Here the target is a volume per atom of 14.707 Å³ for Al10WMo (P312), within 0.050 Å³, and the quantity we vary is the biaxial strain in the (0001) plane. Calculations are done with PBEsol in GPAW 26.7.0. Keep in mind that calculations are available only at -2, -1, 0, +1 and +2 %, so the answer has to be one of these settings.

The calculation at +2 % comes out at 15.679 Å³. So far the result is too high. Recall that stretching a crystal usually gives it more volume. Following that, we try 0 % next and obtain 15.200 Å³. A linear estimate from the last two points puts the target near −2.1 %. We take the closest setting, −2 %, and obtain 14.725 Å³. The target is met within the tolerance, and the search is complete.